To find the pressure at which Co (hcp) attains a density of 9.447 g/cm³, within 0.030 g/cm³, we performed a series of PBEsol calculations with the unnamed code. Since runs are possible only at 0, 5, 10, 15 and 20 GPa, the answer is restricted to these values.

An initial calculation at 10 GPa yields 9.793 g/cm³.

It is known that pressure raises the density. As the current result was too high, this pointed to 5 GPa as the next setting, and the run there gave 9.617 g/cm³.

The straight line defined by the last two results crosses the target at approximately 0.2 GPa, so the next run was made at 0 GPa, the nearest available setting. It yields 9.440 g/cm³.

This is close enough to the target of 9.447 g/cm³ to fall within the tolerance, which ended the search.

The runs described above are summarized in the following table in the sequence in which they were made.

```
pressure (GPa)	density (g/cm³)
10	9.793
5	9.617
0	9.440
```